Setting the biaxial strain in the (010) plane for a target mean nearest-neighbour distance in Bi2Se3 (Pnma)

Calculations with PBE+D3(BJ) in GPAW are used to find the biaxial strain in the (010) plane at which the mean nearest-neighbour distance of Bi2Se3 (Pnma) comes to 2.8170 Å, within 0.0002 Å. The available runs cover -4.5, -3, -1.5 and 0 % and nothing in between.

Starting from 0 %, the calculation gives 2.8092 Å. The search began at one boundary of the settings, where the value proved too low. Moving to the only side left, it tries -1.5 % and finds 2.8128 Å. Treating the change between the last two runs as linear, we expect the target near -3.2 %. The run at -3 %, the nearest available, gives 2.8164 Å. The result is closer, but not yet at the target, so we continue to -4.5 % and get 2.8173 Å. Between -4.5 % and -3 %, neighbours among the available settings, the results bracket the target of 2.8170 Å without either landing inside the tolerance. -4.5 % comes closest, at 2.8173 Å. Linear interpolation places the target at about -4.0 %.